Here we search for the biaxial strain in the (001) plane that brings the mean nearest-neighbour distance of Zr4P4C (I4/mmm) to 2.432 Å within 0.001 Å, using PBEsol in the unnamed code. We can only run the calculation at the following settings: -0.75, 0, +0.75 and +1.5 %.

The starting run at 0 % comes out at 2.438 Å. So far the result is too high. We know that stretching a crystal usually moves its atoms apart, and this tells us which side to move to. The next setting is -0.75 %, and it gives 2.432 Å. Since this lies within the tolerance, we stop here.